For MoS2 (single layer), the strain along a shortest lattice vector under uniaxial stress was sought at which the mean nearest-neighbour distance equals 2.4056 Å to within 0.0005 Å, using UPET with PET-OMat-S. Only the settings 0, +0.75, +1.5 and +3 % can be used for the runs.

At 0 %, the first calculation yielded 2.4109 Å. A value that was too high was obtained with the first run, which used an extreme setting. Settings on one side only are left to be tried. +0.75 % was run next and yielded 2.4084 Å. From a straight line through the last two points, the target is expected at approximately +1.59 %, so the nearest available setting, +1.5 %, was used next, giving 2.4058 Å. The target of 2.4056 Å is thereby met within the tolerance, and the search was stopped.